Selecting from crystals that contain aluminium for a required band gap

Among 11 crystals that contain aluminium, we search for one whose band gap is 3.780 eV within 0.200 eV. The candidates are calculated one by one with r2SCAN, using VASP 6.6.1.

We start from results that are already available. Earlier calculations give the following values of mean nearest-neighbour distance for the candidates.

| candidate | structure | mean nearest-neighbour distance (Å) |
|---|---|---|
| Sc3AlSi | Pm-3m | 2.69 |
| SrHfAl2O6 | R32 | 1.95 |
| ScAlSiO | R-3m | 2.11 |
| Sc4AlN5 | I4/mmm | 2.14 |
| Al5As2P3 | C2 | 2.39 |
| Al2Cu | Immm | 2.67 |
| AlB2SbP2 | P3m1 | 2.13 |
| Y5Al3N8 | C2/m | 2.10 |
| Y2AlInN4 | P2/m | 2.26 |
| ScAl4Ga2InP8 | Pm | 2.38 |
| AlSbO4 | I-4 | 1.77 |

In crystals that contain aluminium, as earlier results show, the band gap mostly decreases as the mean nearest-neighbour distance becomes larger. This served as our guide in the search. First we calculate Y5Al3N8 and obtain 1.421 eV. The last result falls short, so we go to AlSbO4, where the mean nearest-neighbour distance is smaller (1.77 Å). The calculation gives 3.826 eV. This crystal therefore meets the requirement, which completes the search after two runs.